**Biaxial strain in the (11-20) plane as a means of setting the minimum direct gap of Zn4SeS3 (P3m1)**

For Zn4SeS3 (P3m1), the question is which biaxial strain in the (11-20) plane brings the minimum direct gap to 2.592 eV, within 0.010 eV. This is answered by calculations with HSE06@PBE in GPAW. The geometries were taken from a preceding relaxation with PBEsol. Runs are limited to 0, +0.5, +1 and +1.5 %, and no intermediate settings are available.

Starting at 0 %, we obtain 2.746 eV.

A value that is too high at the outermost setting leaves only one direction for the search. The next run therefore used +1 %, and the value obtained was 2.587 eV. With this, the target of 2.592 eV is met within the tolerance, and the search stops here.